### Determination of the share of Se replaced by S at which ZrSe2 (CdI2 type) attains a specified mean nearest-neighbour distance

The mean nearest-neighbour distance of ZrSe2 (CdI2 type) is to be brought to 2.699 Å, within 0.007 Å, by adjusting the share of Se replaced by S. Each run is a rev-vdW-DF2 calculation in VASP 6.6.1. Calculations are available at the following settings only: 0, 25, 50, 75 and 100 %.

The initial run is made at 25 % and gives 2.643 Å.

Since the result is too low and its trend with the setting is not yet known, a further run follows at 0 %, with 2.697 Å.

This falls within the tolerance of the target, so the search ends.